## Search among crystals that contain oxygen for a target band gap

Among 13 crystals that contain oxygen, I searched for one whose band gap equals 7.7 eV to within 0.2 eV, using G0W0@PBE calculations in VASP, one candidate at a time. All calculations used structures that had previously been relaxed with PBEsol. The mean atomic mass of each candidate is already known and is listed in the following table.

<table>
<tr><th>candidate</th><th>mean atomic mass (u)</th></tr>
<tr><td>MgZn3O4 (P3m1)</td><td>35.56</td></tr>
<tr><td>Si2GeSnO8 (Immm)</td><td>31.29</td></tr>
<tr><td>BeO (zinc blende)</td><td>12.51</td></tr>
<tr><td>BaSrTi2O6 (Pmm2)</td><td>41.67</td></tr>
<tr><td>LaTaO4 (P-4m2)</td><td>63.98</td></tr>
<tr><td>CaTiO3 (P4mm)</td><td>27.19</td></tr>
<tr><td>Li2ScInO4 (I-4m2)</td><td>29.71</td></tr>
<tr><td>CaLi2GeO4 (I-42m)</td><td>23.82</td></tr>
<tr><td>NaAlO2 (R-3m)</td><td>20.49</td></tr>
<tr><td>KNa2AgO2 (I4mm)</td><td>37.49</td></tr>
<tr><td>SiSn3O8 (R-3)</td><td>42.68</td></tr>
<tr><td>Sr2ZrTiO6 (P4mm)</td><td>41.03</td></tr>
<tr><td>Sr2SnO4 (I4/mmm)</td><td>51.14</td></tr>
</table>

In earlier results for crystals that contain oxygen, the ones whose mean atomic mass is higher mostly have a band gap that is smaller. This trend, which I apply only within crystals that contain oxygen, guided the choice.

Starting with BeO, I obtain 9.4 eV. To bring the result down, I turned to CaLi2GeO4, which has a higher mean atomic mass of 23.82 u. Its result is 6.7 eV. The last two results, joined by a straight line, point to a mean atomic mass of about 19.63 u. Among those left, NaAlO2 is closest, at 20.49 u. It yields 7.7 eV. The search therefore ends here, with this crystal as the one sought.